The aim was to find the pressure at which the change in volume per atom of Au5Sn (R32) reached −8.2 %, within 0.3 %. This was determined by calculations with PET-OMAD-S in UPET 0.3.1. No settings other than 5, 10, 15 and 20 GPa could be used for the runs.

Starting at 5 GPa, the calculation gave a value of −3.3 %. Because the opening run sat at an extreme of the range and its result exceeded the target, the search continued from the one side left open. Setting 10 GPa was tried next and yielded −5.9 %.

The last two results, joined by a straight line, pointed to roughly 14.4 GPa. Since 15 GPa was the nearest available setting, the run was made there, giving −8.3 %. This met the target of −8.2 % within the tolerance, and no further runs were made.